We calculate the minimum direct gap of 14 crystals of space group R3m that contain phosphorus with LDA in SIESTA, one candidate at a time, until one comes within 0.070 eV of 1.148 eV. We started from structures that had been relaxed with PBE. The following table gives the mean atomic mass of each candidate, known before the search starts.

| candidate | mean atomic mass (u) |
|---|---|
| Ga2In3AsP4 | 68.27 |
| AlGaIn2P4 | 56.28 |
| Li2Zn2AsP | 41.76 |
| K4BeAsP | 38.76 |
| GaIn4P5 | 68.39 |
| AlGaSbP | 62.36 |
| Ga5As2P3 | 59.14 |
| Al2AsP | 39.96 |
| Ga5As4P | 67.93 |
| AlInP2 | 50.94 |
| Al2Ga3As4P | 59.38 |
| Al4InAs2P3 | 46.55 |
| Al2In3P5 | 55.33 |
| Al5As2P3 | 37.77 |

The search draws on a trend seen in earlier results for crystals of space group R3m that contain phosphorus: a higher mean atomic mass mostly comes with a smaller minimum direct gap.

To begin, we calculate Ga5As2P3 and obtain 0.661 eV. The result is below the target. Next is AlInP2, whose mean atomic mass is lower at 50.94 u, and it comes out at 1.129 eV. That matches 1.148 eV within the tolerance, so this crystal is the one, found after two runs.